**The pressure at which NiPt3Si3Ge (Pm) reaches a chosen density**

The question was at which pressure the density of NiPt3Si3Ge (Pm) comes to 12.03 g/cm³, within 0.05 g/cm³. I answered it by calculations with PET-OMat-S in UPET. As it stands, we can compute results at 0, 4, 8, 12 and 16 GPa and at no other settings.

The first run, at 0 GPa, gave 11.13 g/cm³. With the result too low, I relied on the fact that pressure raises the density. That points towards 4 GPa, which gave 11.40 g/cm³. A linear estimate from the last two runs places the target at about 13.3 GPa. I ran the nearest available setting, 12 GPa, and obtained 11.86 g/cm³. The last two runs, joined by a straight line, suggest about 15.0 GPa. At 16 GPa, the nearest setting available, the result was 12.06 g/cm³. As this is within the tolerance, no further runs were needed. The search took four runs in total.